At which pressure does the density of SiO2 (I-42d) come to 2.34 g/cm³, within 0.03 g/cm³? This is determined with PBE in VASP 6.6.1. Calculations are available only at 0, 2.5, 5 and 7.5 GPa.

A first run at 0 GPa gives 2.13 g/cm³.

2.5 GPa is chosen next because the value is too low and pressure raises the density. It gives 2.34 g/cm³.

This meets the target within tolerance, which ends the search.